To find the pressure at which the mean nearest-neighbour distance of Ta4Co6CuRh (Cm) is 2.480 Å, within 0.001 Å, I ran a series of calculations with SevenNet-l3i5 in SevenNet 0.13.0. Bear in mind that the calculations can be set up at 0, 1.5, 3 and 4.5 GPa and at no other settings.

My starting point was 0 GPa, and the result there was 2.492 Å. The value so far was too high, and since pressure usually brings the atoms closer together, the next setting had to lie on the side that corrects this. I chose 1.5 GPa, which gave 2.488 Å. From a linear estimate based on the last two runs, the target should lie near 4.5 GPa, so I went to the nearest available setting, 4.5 GPa, and got 2.480 Å. Since this lies within the tolerance, the search was complete after three runs.